Which share of Ti replaced by Nb brings the volume per atom of Ti3Co4Ag (C2/m) to 14.322 Å³? We accept results within 0.060 Å³. Each run is done with UPET 0.3.1 at the PET-OMat-S level. The list of possible settings is fixed: 0, 33.3, 66.7, 83.3 and 100 %. Runs at other settings are not possible.

The search begins at 66.7 %, with a result of 13.908 Å³.
The value is below the target. To find the direction, a second run is made at 0 %. The result is 13.189 Å³.
Wrong direction. A run at 83.3 %, on the other side, gives 14.117 Å³.
Not far enough yet. Continuing in the same direction, we try 100 %. This gives 14.325 Å³.
The result falls within the tolerance. The search is done, with four runs in total.
For exactly 14.322 Å³, interpolation gives a setting of about 99.8 %.